Minimum direct gap of TiSiC2 (P3m1) as a function of biaxial strain in the (0001) plane

The aim is the biaxial strain in the (0001) plane giving TiSiC2 (P3m1) a minimum direct gap of 1.730 eV, within 0.005 eV, found by HSE06 calculations in Quantum ESPRESSO. Structures had previously been relaxed with PBEsol. The computed data cover only the settings -0.75, 0, +0.75 and +1.5 %.

Run one, at +0.75 %, gives 1.763 eV. To learn which way lowers the value, which is too high, a second run at +1.5 % follows, with 1.807 eV. A linear estimate places the target at about +0.19 %. The run at the nearest setting, 0 %, yields 1.732 eV. The result matches the target of 1.730 eV within the tolerance, so the search ends after three runs.

The runs described above are listed below in the order performed.

| strain (%) | minimum direct gap (eV) |
|---|---|
| 0.75 | 1.763 |
| 1.5 | 1.807 |
| 0 | 1.732 |